I looked for a crystal among 12 crystals of space group Cm with a band gap of 1.973 eV, give or take 0.080 eV. Each candidate was calculated in turn with r2SCAN in GPAW. Structure relaxation was done earlier with r2SCAN+D3(BJ), and I kept those structures here.

Known mean atomic mass of the candidates:

```
candidate    mean atomic mass (u)
Ga2In2Se3S                     80
Mo2SeS3                        61
In4Te2SeS                     103
Al8Te2Se3S3                    50
NbWS4                          67
NbMoSe2S2                      68
NbMoS4                         53
AlGaBN3                        25
ReWS4                          83
Pt3TeSe4S                     118
Ga4Se3S                        68
AlGa3B2N6                      28
```

Earlier results for crystals of space group Cm show that those with a higher mean atomic mass mostly have a smaller band gap. I used this to guide the choice. The search starts at NbWS4, whose band gap is 0.000 eV. Too low. I moved to AlGaBN3, whose mean atomic mass is lower at 25 u, and got 2.020 eV. This crystal fits the target within the tolerance, and I stopped the search after two runs.